# Selecting, from crystals that contain lanthanum, a crystal of given refractive index

Calculations with LDA in Quantum ESPRESSO 7.5 are used to find, among 9 crystals that contain lanthanum, a crystal with a refractive index of 1.97, within 0.03. The candidates are treated one at a time. Structural relaxation had been carried out beforehand with PBEsol, and the resulting structures were used without further change. The band gap of each candidate is known from earlier calculations and is listed in the following table.

| candidate | structure | band gap (eV) |
|---|---|---|
| La2O3 | P-3m1 | 3.8 |
| LaCl3 | P6_3/m | 4.0 |
| Cs2LiLaCl6 | Fm-3m | 4.8 |
| LaCuSO | P4/nmm | 1.6 |
| La2SeO2 | P-3m1 | 2.3 |
| LaYO3 | P3m1 | 4.0 |
| La2O3 | P6/mmm | 1.3 |
| Cs2NaLaCl6 | Fm-3m | 5.0 |
| RbLaO2 | R-3m | 3.3 |

For crystals that contain lanthanum, previous results suggest that the band gap and the refractive index tend to move in opposite directions: those with a larger band gap mostly have a lower refractive index. This serves as a guide in the present search.

As the first candidate, LaCuSO is calculated, yielding a refractive index of 2.77. The result is above the target, which points to a crystal with a larger band gap. For Cs2LiLaCl6, with a band gap of 4.8 eV, the value obtained is 1.75. To raise the result, a candidate with a smaller band gap is selected, namely LaCl3 (4.0 eV). It yields 1.99. This crystal is therefore the one that was sought, and the search ends after three runs.